The question is at which biaxial strain in the (10-10) plane the mean nearest-neighbour distance of Hg2TeSe (R3m) reaches 2.6950 Å, within 0.0010 Å. It is answered by calculations with LDA in CP2K. At settings other than 0, +1, +2 and +3 %, no runs could be done.

A first run is made at +2 %. It gives 2.6877 Å. The current result is too low, and stretching a crystal usually moves its atoms apart. This fixes the side on which the next setting is chosen. At +3 % the calculation gives 2.6956 Å.

Since this value satisfies the tolerance, the search terminates after two runs. By interpolation between the runs, the setting that gives exactly 2.6950 Å is about +2.92 %.